**Search over thickness of a film with (10-10) faces for a target ionisation energy of CdTe (wurtzite)**

Calculations with HSE06@PBE in GPAW were used to find the thickness of a film with (10-10) faces giving CdTe (wurtzite) an ionisation energy of 5.67 eV, within 0.01 eV. These calculations used structures relaxed previously with LDA. Runs were possible only at the following settings: 3.9, 7.9, 11.8 and 15.7 Å.

At 7.9 Å, the first run gave 5.62 eV.

The value was too low. With only one run, the direction was unknown, so a second run followed at 15.7 Å, giving 5.59 eV.

The wrong way: a run on the other side, at 3.9 Å, gave 5.68 eV.

This was within the tolerance, and the search ended after three runs.